**Finding a suitable minimum direct gap among crystals that contain gallium**

The question was which of 9 crystals that contain gallium would reach a minimum direct gap of 0.36 eV, to within 0.06 eV. To answer it, the minimum direct gap was calculated for one candidate after another with rSCAN, using VASP. All crystals had first been relaxed with r2SCAN, and these structures were then used for the calculations. Before the search began, the mean atomic mass of each candidate was known. It is given below.

```
candidate     structure  mean atomic mass (u)
GaPO4              Pnma                 27.45
Ga3SbAsP           Imm2                 72.80
Al5GaAs2P4           Cm                 39.86
Ga3AlAs4           P3m1                 66.98
Ga6SbAsP4          C222                 61.58
GaSb        zinc blende                 95.74
GaInAsP             R3m                 72.61
YScGaN3            Imm2                 40.93
AlGaInAs3          P3m1                 72.72
```

For crystals that contain gallium, earlier results had shown that a higher mean atomic mass mostly went with a smaller minimum direct gap. The next candidate was chosen with this in mind. First, Ga3SbAsP was calculated, giving a minimum direct gap of 0.63 eV. To bring the value down, a candidate with a higher mean atomic mass was needed. The choice was GaSb, at 95.74 u, and its result was 0.37 eV. This matched the target of 0.36 eV, and the search was stopped.